Target maximum gap near the Fermi level among gallium-doped crystals

Task: find which of 15 gallium-doped crystals has a maximum gap near the Fermi level of 1.569 eV within 0.100 eV, calculating the maximum gap near the Fermi level with r2SCAN+D4 in the unnamed plane-wave code for one candidate at a time. From earlier calculations, the candidates have the following distances to the site's neighbours.

| candidate | crystal structure | defect | mean distance to neighbours (Å) |
|---|---|---|---|
| MgSiP2 | I-42d | Ga-doped, cell of 64 atoms | 2.3407 |
| SiC | C2/m | Ga-doped, cell of 72 atoms | 2.0373 |
| BaIn2O4 | P2_1/m | Ga-doped, cell of 28 atoms | 2.0718 |
| AlAgO2 | R-3m | Ga-doped, cell of 28 atoms | 1.9763 |
| ZnBeTe2 | I-42d | Ga-doped, cell of 32 atoms | 2.7523 |
| CdHgS2 | R3m | Ga-doped, cell of 28 atoms | 2.3057 |
| AlN | wurtzite | Ga-doped, cell of 72 atoms | 1.9363 |
| CuBC4N4 | P-43m | Ga-doped, cell of 40 atoms | 1.8630 |
| ZnCdSi2P4 | I-4 | Ga-doped, cell of 40 atoms | 2.3926 |
| MgZn6Te7 | R3m | Ga-doped, cell of 42 atoms | 2.7652 |
| HgZnTe2 | R3m | Ga-doped, cell of 28 atoms | 2.7891 |
| MgZnH4O4 | C2/m | Ga-doped, cell of 40 atoms | 2.0240 |
| Zn3AlInO6 | R3m | Ga-doped, cell of 44 atoms | 1.8834 |
| AlInP2 | P-4m2 | Ga-doped, cell of 32 atoms | 2.3824 |
| CdCuAgSiTe4 | I-4 | Ga-doped, cell of 40 atoms | 2.7619 |

Earlier results for gallium-doped crystals show that those with a larger distance to the site's neighbours mostly have a smaller maximum gap near the Fermi level. This guides the choice.

First: Ga-doped MgZnH4O4, giving 2.882 eV.

Above the target, so a larger distance to the site's neighbours is needed: Ga-doped ZnCdSi2P4, at 2.3926 Å, gives 1.654 eV.

This matches 1.569 eV within the tolerance, so this crystal is the one looked for.